The aim is to identify the share of Al replaced by Ti for which the density of Al4CoNiRh2 (P4/mmm) equals 7.44 g/cm³ to within 0.03 g/cm³. This is addressed by calculations with VASP at the PBEsol level. The settings accessible to the calculations are restricted to 0, 25, 50, 75 and 100 %.

The search is started at 75 %, which yields 7.62 g/cm³. As the value is too high and one run gives no indication of the direction to take, the calculation is repeated at 100 %, yielding 7.78 g/cm³. The last two runs define a straight line that meets the target near 47 %. The closest setting that can be used is 50 %, which gives 7.50 g/cm³. Since the last step was in the right direction but insufficient, the setting is moved on to 0 %, giving 7.21 g/cm³. As the results at 0 % and 50 % lie on opposite sides of the target, 25 % is tried next, yielding 7.34 g/cm³. The results for 25 % and 50 %, two adjacent settings, lie on either side of 7.44 g/cm³, and both lie outside the tolerance. 50 % gives the closest value, 7.50 g/cm³. A linear estimate between the two results places the target at about 41 %.